The aim was to find, among 12 films with (11-20) faces, one whose ionisation energy is 4.9 eV to within 0.1 eV, calculating candidates one after another with LDA in GPAW 26.7.0. For each candidate the band gap is already known from earlier calculations:

```
candidate        crystal structure             film  band gap (eV)
Mg2SeS(11-20)                  R3m           10.1 Å            2.8
ZnTe(11-20)               wurtzite            8.5 Å            2.1
SiGe2Sn(11-20)                P3m1  6.1 Å, H-capped            1.8
NaYF4(11-20)                  R-3m            3.8 Å            6.5
NaBiF4(11-20)                 R-3m            8.0 Å            4.3
GaInBiAs(11-20)               P3m1            6.5 Å            0.4
CdHgSeS(11-20)                 R3m            8.4 Å            1.0
MgZnSe2(11-20)                 R3m            4.0 Å            2.7
Si2GeC(11-20)                 P3m1            3.4 Å            0.6
SiGeSn2(11-20)                 R3m  4.2 Å, H-capped            1.6
ZnCdO2(11-20)                  R3m            5.0 Å            1.0
GeSn2C(11-20)                  R3m            5.8 Å            0.2
```

The choice is guided by earlier results for films with (11-20) faces, in which a larger band gap mostly came with a higher ionisation energy.

Starting with SiGe2Sn(11-20), we obtain 5.1 eV. The result exceeds the target, so the next choice was SiGeSn2(11-20), with its smaller band gap of 1.6 eV. It gives 5.1 eV. The value is above the target, and the next candidate therefore has a smaller band gap. For CdHgSeS(11-20), with 1.0 eV, the result is 5.8 eV. The outcome for CdHgSeS(11-20) runs against the rule of thumb, showing that the band gap does not account for everything. The search continued. Since the result is too high, we chose GeSn2C(11-20), whose band gap is smaller at 0.2 eV, and obtained 4.6 eV. A linear estimate from the last two results points to a band gap of about 0.4 eV. Among those left, GaInBiAs(11-20) (0.4 eV) is closest, with a result of 4.9 eV. With this the target of 4.9 eV is met within the tolerance, and this crystal is the answer.